Goal: among 14 crystals that contain aluminium, one with a transverse speed of sound of 3.94 km/s, within 0.09 km/s. Candidates run one by one with PBE in VASP 6.6.1. Each candidate with its known mean atomic mass:

| candidate | structure | mean atomic mass (u) |
|---|---|---|
| AlIn2BO6 | R32 | 36 |
| AlGaIn2P4 | P-42m | 56 |
| Al3NiAg2 | P4/mmm | 59 |
| AlPO4 | I-4 | 20 |
| AlGaIn2Sb4 | Cm | 102 |
| LiAl5S8 | F-43m | 28 |
| Al2GaInN4 | Pm | 37 |
| Al3BiSbP | P3m1 | 74 |
| YAlIn2N4 | Cm | 50 |
| Al3GaSb4 | P-43m | 80 |
| YAlO3 | R32 | 33 |
| GaAlP2 | P-4m2 | 40 |
| Al4SbAsP2 | Cm | 46 |
| ScAl2InO6 | R3 | 31 |

In earlier results for crystals that contain aluminium, the transverse speed of sound is mostly lower when the mean atomic mass is higher. This is used to pick candidates.

The first candidate, Al2GaInN4, gives 4.29 km/s. The result is too high, so YAlIn2N4 follows, its mean atomic mass higher at 50 u. Result 3.03 km/s. Linear estimate from the last two results: mean atomic mass about 41 u. Closest remaining is GaAlP2, at 40 u, giving 3.94 km/s. It is within tolerance, so this is the crystal sought.